One at a time, 13 crystals of three elements are calculated with PBEsol in VASP until one has an effective hole mass of 2.30 mₑ, within 0.07 mₑ.

The band gap of the candidates, taken from earlier calculations, is listed below.

```
candidate,structure,band gap (eV)
Al2SbAs,Pmn2_1,0.749
Si3SnC4,Pmm2,0.823
ZnBeS2,P6_3mc,2.707
YAlO3,R-3,4.735
Sn4Se7S,P1,1.052
HfTiO4,P2_12_12,2.718
Na5Li3F8,I4/mmm,6.761
ZnIn2Se4,I-42m,0.796
Ga5As2P3,Cm,1.195
Li2CS3,C2/c,1.450
Hf2Se3S,C2,1.616
Ce2HfO6,P-3m1,1.708
TiCdN2,I-42d,1.774
```

For crystals of three elements, earlier results link a larger band gap to a larger effective hole mass in most cases, which guides the choice of candidate. Calculated first, Li2CS3 gives 1.89 mₑ. Too low. Moving to a larger band gap, the next candidate is ZnBeS2 (2.707 eV), which yields 0.54 mₑ. ZnBeS2 does not follow the rule of thumb: its result is further from the target. Other factors besides the band gap play a part, and the search continues. To bring the value up, I pick Na5Li3F8, with a larger band gap (6.761 eV), and get 2.32 mₑ. That meets the target of 2.30 mₑ, and the search stops after three runs.